Calculations with r2SCAN in the unnamed code were used to find the pressure at which V3MoO8 (Cm) attains a lattice parameter c of 6.3660 Å, within 0.0090 Å. Calculations can be performed only at the following settings: 0, 3, 6, 9 and 12 GPa.

At 0 GPa, the first calculation yielded 6.4171 Å.

The result up to this point was too high. This, together with the fact that pressure usually shortens the lattice parameters, led to 3 GPa being calculated next, and 6.3654 Å was obtained.

The value agrees with the target of 6.3660 Å within the tolerance, and the search was therefore stopped after two runs.

Interpolation between the runs places exactly 6.3660 Å at about 2.97 GPa.